We want the strain along [001] under uniaxial stress at which the transverse strain of ZrO2 (I4_1/amd) reaches -0.177 %, within 0.030 %. PBEsol calculations in VASP 6.6.1 answer this. Only a fixed set of settings is available: -1, -0.5, +0.5 and +1 %.

The first run, at +1 %, gives -0.326 %. Our current result is too low. Because a crystal that is stretched in one direction usually shrinks across it, we choose -0.5 % next. That run gives 0.162 %. Fit a straight line to the last two points. It predicts the target at about +0.54 %. At +0.5 %, the nearest setting, we obtain -0.163 %. We are within the tolerance now, and the search stops after three runs.